Target transverse strain of ReMoO6 (P4/mmm): scan over strain along [100] under uniaxial stress

We searched for the strain along [100] under uniaxial stress that brought the transverse strain of ReMoO6 (P4/mmm) to 0.06 %, within 0.01 %, using MACE-MPA-0 calculations in MACE. Runs could be carried out only at -2, -1, +1 and +2 %.

At +1 %, the first calculation gave −0.06 %. The next setting followed from physics: a crystal that is stretched in one direction usually shrinks across it. As the value was too low, we ran −2 %, which gave 0.14 %. The last two runs, joined by a straight line, pointed to about −0.8 %. The next run was therefore made at −1 %, the nearest available setting, and gave 0.07 %. With this result inside the tolerance, the search was complete after three runs.